Problem: find the share of Al replaced by Ga for which the lattice parameter a of Al2SeS (single layer) equals 3.6818 Å within a tolerance of 0.0006 Å. Calculations use r2SCAN in the unnamed plane-wave code. Consider only 0, 33.3, 50, 83.3 and 100 %, since runs at any other setting are not possible here.

A first calculation at 0 % gives 3.6646 Å.

At the outermost setting the value is too low. The remaining candidates all lie on one side, and the next is 33.3 %. This run gives 3.6741 Å.

A linear estimate based on the last two runs gives about 60 %. At 50 %, the nearest available setting, the result is 3.6775 Å.

From the last two runs, a linear estimate gives 71 %. The run at the nearest setting, 83.3 %, yields 3.6798 Å.

The value moved toward the target but did not reach it, so we continue to 100 %. The result is 3.6814 Å.

This lies within the tolerance, and the search ends.